Problem: which of 10 nitrogen-doped crystals has a maximum gap near the Fermi level of 2.6 eV, to within 0.1 eV? We calculate the maximum gap near the Fermi level with PBE in GPAW 26.7.0, one candidate at a time.

From earlier calculations we have the following values of change in volume per atom for the candidates.

| candidate | crystal structure | defect | change in volume (%) |
|---|---|---|---|
| Si5SnC6 | P3m1 | N-doped, cell of 36 atoms | -0.60 |
| Cu2O | Pn-3m | N-doped, cell of 24 atoms | -0.58 |
| SiC | wurtzite | N-doped, +1.5% biaxial strain in the (0001) plane, cell of 36 atoms | -0.50 |
| W3MoO12 | Amm2 | N-doped, cell of 32 atoms | 0.23 |
| Si3SnC4 | P3m1 | N-doped, cell of 32 atoms | -0.53 |
| Si3Sn2C5 | P3m1 | N-doped, cell of 30 atoms | -0.20 |
| SiO2 | C2 | N-doped, cell of 24 atoms | 1.75 |
| ZrO2 | Ccce | N-doped, −3.6% biaxial strain in the (110) plane, cell of 24 atoms | 0.56 |
| C | diamond | N-doped, cell of 32 atoms | 0.58 |
| GeC | zinc blende | N-doped, cell of 32 atoms | -0.25 |

In earlier work on nitrogen-doped crystals, crystals with a larger change in volume per atom mostly had a larger maximum gap near the Fermi level. We rely on this trend, within nitrogen-doped crystals, to pick the next candidate.

The first calculation, for N-doped Si3Sn2C5, gives 0.9 eV. With the value too low, the next choice is N-doped C, which has a larger change in volume per atom of 0.58 % and gives 3.5 eV. A linear estimate from the last two points suggests a change in volume per atom near 0.31 %. The closest remaining candidate is N-doped W3MoO12, at 0.23 %, which gives 0.5 eV. Drawing a straight line through the last two results, we expect the target at a change in volume per atom of roughly 0.47 %. We take N-doped ZrO2 (0.56 %) and obtain 2.6 eV. The search ends here, since this is the crystal we wanted.